The exercise asked which of 13 crystals of space group Pmmm had a formation energy of -2.339 eV/atom, within 0.100 eV/atom. The formation energy was calculated with r2SCAN in VASP 6.6.1, one candidate at a time. The table below lists the mean nearest-neighbour distance of each candidate, taken from earlier calculations.

| candidate | mean nearest-neighbour distance (Å) |
|---|---|
| ZrTi3Si4 | 2.69 |
| Ti3MoSi4 | 2.57 |
| CoPdPtRu | 2.70 |
| TiSi3O8 | 1.79 |
| Ge4TeSeS2 | 2.78 |
| KNaTaNbO6 | 2.15 |
| NaLi3H4 | 2.05 |
| TaWO4 | 1.99 |
| In3Ag12Au | 2.92 |
| ZrHf7Si8 | 2.70 |
| Ta3Nb3W2 | 2.82 |
| Cd3SnTe2Se2 | 2.96 |
| Sr2Tl2PN | 2.59 |

For crystals of space group Pmmm, earlier results indicated that a larger mean nearest-neighbour distance mostly went with a higher formation energy. We used this to choose among the candidates.

1. We began with NaLi3H4 and obtained -0.402 eV/atom.
2. The last value exceeded the target, so TiSi3O8, with its smaller mean nearest-neighbour distance of 1.79 Å, was calculated next, giving -2.954 eV/atom.
3. Treating the last two results as lying on a straight line suggested a mean nearest-neighbour distance of about 1.85 Å, so TaWO4, with 1.99 Å, was calculated next, yielding -2.390 eV/atom.

The value was close enough to -2.339 eV/atom, and the search stopped with this crystal.